## Looking through crystals that contain tin for a suitable Fermi velocity

The question here is which of 8 crystals that contain tin has a Fermi velocity of 7.09 ×10⁵ m/s, within 0.20 ×10⁵ m/s. The Fermi velocity is calculated one candidate at a time with PBEsol in ABINIT. For the relaxation of the crystal structures, PBE was used, a different method from the one behind these values. The mean atomic mass of each candidate is already known and is listed in the table below.

```
candidate     structure  mean atomic mass (u)
GeSn          NiAs type                  95.7
ZnSnTe2          P4/mmm                 109.8
ZnSnSe2          P4/mmm                  85.5
ZnSnS2           P4/mmm                  62.1
ZnFeNiSn           P4mm                  74.7
TiFeSn     half-Heusler                  74.1
SiSn               R-3m                  73.4
ZnNiRuSn           P4mm                  86.0
```

Earlier results for crystals that contain tin show that those with a higher mean atomic mass mostly also have a higher Fermi velocity. This was used to guide the choice of candidates. TiFeSn is calculated first, with a result of 2.00 ×10⁵ m/s. The value is too low. The next choice is therefore ZnSnTe2, which has a higher mean atomic mass of 109.8 u, and its result is 7.08 ×10⁵ m/s. This result is close enough to the target of 7.09 ×10⁵ m/s, so the search ends with this crystal after two runs.